### The mean nearest-neighbour distance of C (single layer) as a function of strain along the line at right angles to a shortest lattice vector under uniaxial stress: locating a target value

The question is at which strain along the line at right angles to a shortest lattice vector under uniaxial stress the mean nearest-neighbour distance of C (single layer) reaches 1.4287 Å, within 0.0007 Å. We answer it with PBE calculations in GPAW 26.7.0. Each run must use one of the settings 0, +1.2, +2.4 and +4.8 %. Other settings are not available.

We start at 0 % and obtain 1.4234 Å. Known from physics: stretching a crystal usually moves its atoms apart. With the current value too low, the search moves to +1.2 % and obtains 1.4269 Å. The last change helped but did not go far enough. Going on to +4.8 % gives 1.4363 Å. A straight line through the two latest points gives about +1.9 %. We run the nearest available setting, +2.4 %, and get 1.4302 Å. Between +1.2 % and +2.4 % there is no further setting to try. Their results bracket the target of 1.4287 Å, but neither lies within the tolerance, so the search stops here. We report +2.4 % as the closest, with 1.4302 Å, and note that a linear interpolation places the target at about +1.9 %.